The aim of this search is to identify, among 12 films that contain sulfur, one whose electron affinity equals 4.345 eV to within 0.100 eV. Each candidate was calculated individually with GPAW 26.7.0 at the HSE06@PBE level. Structural relaxation had been carried out with r2SCAN before the present calculations.

The following table lists, for each candidate, the band gap established in earlier calculations.

| candidate | crystal structure | film | band gap (eV) |
|---|---|---|---|
| InAgS2(110) | I-42d | 8.4 Å | 2.252 |
| Cd3SeS2(110) | Cmc2_1 | 18.8 Å | 2.139 |
| Zn2TeS(11-20) | R3m | 4.0 Å | 3.606 |
| BaSnS2(010) | P2_1/c | 18.1 Å | 2.508 |
| RbYS2(11-20) | R-3m | 8.2 Å | 3.607 |
| MgCd5SeS5(10-10) | P31m | 18.6 Å | 2.509 |
| Cd3Se2S(100) | Imm2 | 6.5 Å | 2.374 |
| LaHS(100) | P4/nmm | 4.1 Å | 3.671 |
| CdZnS2(11-20) | R3m | 7.9 Å | 2.988 |
| NaBiS2(11-20) | R-3m | 8.1 Å | 2.542 |
| CdHgS2(100) | Pmn2_1 | 4.2 Å | 2.768 |
| Zn2BeTeS2(010) | Imm2 | 7.8 Å | 2.433 |

Among films that contain sulfur, a larger band gap has in earlier results mostly gone with a smaller electron affinity. The selection of candidates was guided accordingly.

The first calculation, for CdHgS2(100), yields an electron affinity of 3.798 eV.

This is too low, so a crystal with a smaller band gap was chosen next: Zn2BeTeS2(010), with a band gap of 2.433 eV. It gives 2.938 eV.

The result for Zn2BeTeS2(010) moved away from the target, contrary to the rule of thumb, so the band gap is evidently not the only factor. As the result falls short of the target, we turned to Cd3SeS2(110), whose band gap is smaller (2.139 eV). The calculated value is 4.391 eV.

Its value matches the target of 4.345 eV within the tolerance, so this is the crystal being looked for.